The task is to find, among 11 aluminium vacancies, a crystal with a defect formation energy of 1.767 eV, to within 0.400 eV. Each candidate is calculated separately with SevenNet-0 in SevenNet. Earlier calculations give the outward shift of the neighbours of each candidate. The table below lists these values.

```
candidate    crystal structure                                                       defect  mean outward shift of neighbours (Å)
Al3In                   I4/mmm                   Al vacancy (site 1 of 2), cell of 35 atoms                                   0.0
LaAlO3                  I4/mcm                                 Al vacancy, cell of 39 atoms                                   0.1
ZnAl3GaCdO8                R3m                                 Al vacancy, cell of 27 atoms                                   0.2
Al10WMo                   P312                   Al vacancy (site 3 of 5), cell of 47 atoms                                   0.0
ScAl3C3               P6_3/mmc                   Al vacancy (3-fold site), cell of 41 atoms                                   0.1
Al2SeS                       –  Al vacancy (next to 1 Al and 3 Se), sheet, cell of 35 atoms                                  −0.6
Al3In2P5                   R3m                   Al vacancy (site 1 of 3), cell of 29 atoms                                  −0.7
AlGaCu2S4                P-3m1                                 Al vacancy, cell of 31 atoms                                   0.1
CsAlO2                   Fd-3m                                 Al vacancy, cell of 31 atoms                                   0.1
Al4GaAsP4                   Cm                   Al vacancy (site 1 of 4), cell of 29 atoms                                  −0.3
Al6Sb2As3P                Pmm2                   Al vacancy (site 1 of 6), cell of 23 atoms                                  −0.3
```

Earlier results for aluminium vacancies show that those with a larger outward shift of the neighbours mostly have a higher defect formation energy. We use this to guide the choice.

The first candidate is the Al vacancy in Al4GaAsP4, which gives 3.365 eV. The value is above the target. We therefore choose the Al vacancy in Al2SeS, which has a smaller outward shift of the neighbours of −0.6 Å, and obtain 1.642 eV. That is close enough to 1.767 eV, and the search ends with this crystal.